We want to find the share of W replaced by Mo that brings the volume per atom of NbW3Se5S3 (Pm) to 19.144 Å³, with a tolerance of 0.006 Å³, using PBE+D3(BJ) calculations in VASP. Only the settings 0, 33.3, 66.7 and 100 % are open to calculation, so the search proceeds over this list alone.

At 100 %, the starting point, the result is 19.105 Å³.

The value from the first run, made at an extreme setting, is too low. Because no setting lies further out on that side, the search must turn toward the others, and the next run, with 66.7 %, gives 19.142 Å³.

This is within the tolerance of the target, so the search ends here.